Among 11 crystals of four elements, the aim is to find a crystal with a maximum zone-centre phonon frequency without LO shift of 736.8 cm⁻¹, within 20.0 cm⁻¹. The calculations use SevenNet-l3i5+D3(BJ) in SevenNet and treat one candidate at a time.

The following table lists the candidates and their mean atomic masses, which are already known.

| candidate | structure | mean atomic mass (u) |
|---|---|---|
| AlGaCu2O4 | P2/m | 35.97 |
| ZrTiPb2O6 | Amm2 | 64.95 |
| Ba2TiPbO6 | Fm-3m | 62.57 |
| W3MoSe2S6 | Cm | 83.15 |
| Ba2SrTi3O9 | Pmm2 | 43.32 |
| CaMgH4O4 | C2/m | 13.24 |
| HfSi2SnO8 | I-4m2 | 40.11 |
| Mg7HgSe2S6 | Cm | 45.06 |
| Hf2GeSnO8 | Immm | 56.36 |
| ZrTiNb2O8 | P-42m | 37.74 |
| Hf2NiPtGe2 | P-4m2 | 126.00 |

Since earlier results for crystals of four elements show that those with a higher mean atomic mass mostly have a lower maximum zone-centre phonon frequency without LO shift, the mean atomic mass of each candidate offered a guide to where its maximum zone-centre phonon frequency without LO shift would lie. The first candidate is Mg7HgSe2S6, and its maximum zone-centre phonon frequency without LO shift comes out as 381.2 cm⁻¹. The result is too low. Turning to a lower mean atomic mass, the next candidate is ZrTiNb2O8 (37.74 u), which gives 658.8 cm⁻¹. According to a straight line through the last two results, a mean atomic mass of about 35.68 u should meet the target. The closest of the remaining crystals is AlGaCu2O4, with 35.97 u, which gives 744.4 cm⁻¹. This crystal is the one that was looked for, and the search ends after three runs.